At which pressure does the mean nearest-neighbour distance of AlAg (Cmmm) come to 2.70 Å, within a tolerance of 0.01 Å? To answer this, a series of r2SCAN calculations was run in VASP. Calculations are available only at 0, 2.5, 5 and 10 GPa, so the answer can be given only in terms of these settings.

The search begins at 0 GPa, where the calculation yields 2.72 Å. The present value is too high. Given that pressure usually brings the atoms closer together, the appropriate step is towards 2.5 GPa, and the run at that setting returned 2.70 Å. The search concludes at 2.5 GPa with a value of 2.70 Å, meeting the target of 2.70 Å after two runs.